# Locating the share of Cd replaced by Mg at which CdS (zinc blende) attains a given transverse speed of sound

The aim here is to find the share of Cd replaced by Mg for which CdS (zinc blende) has a transverse speed of sound of 2.355 km/s, within 0.060 km/s, using PBEsol0 calculations in VASP. Runs are limited to 0, 25, 50, 75 and 100 %, and no intermediate settings are available.

We begin at 25 %, which gives 2.121 km/s. As the result is too low and the direction of change is not yet known, a second calculation follows at 0 %. It yields 1.970 km/s. From the last two runs, a linear estimate puts the target at roughly 64 %. The run at 75 %, the nearest available setting, gives 2.627 km/s. A straight line through the last two runs reaches the target at about 44 %. The nearest available setting is 50 %, which gives 2.328 km/s. The result is within the tolerance of the target value, so no further runs are needed.